The task is to find, among 8 crystals that contain gallium, one with a band gap of 2.80 eV within 0.10 eV. Candidates are calculated one after another using OFR2 in VASP. The crystal structures had been relaxed with r2SCAN before these calculations were carried out. For every candidate, the mean atomic mass is already known and is given in the following table.

| candidate | mean atomic mass (u) |
|---|---|
| NbGaO4 (C2/m) | 38 |
| Ga5In3C6 (Pm) | 55 |
| ZnGa2O4 (spinel) | 38 |
| Ga2In3Tl3C6 (Pm) | 84 |
| Al2Ga5Bi3As4 (R3m) | 95 |
| TaGaO4 (C2/m) | 52 |
| GaSbO4 (C2/m) | 43 |
| ScGa11Ge6O30 (P1) | 36 |

In earlier results for crystals that contain gallium, crystals with a higher mean atomic mass have usually had a smaller band gap. The search makes use of this trend.

We start with Ga5In3C6. Its band gap is calculated to be 0.00 eV. To bring the value up, we pick a crystal with a lower mean atomic mass: ScGa11Ge6O30, at 36 u. This gives 2.82 eV. This crystal meets the requirement, so no further candidates need to be checked.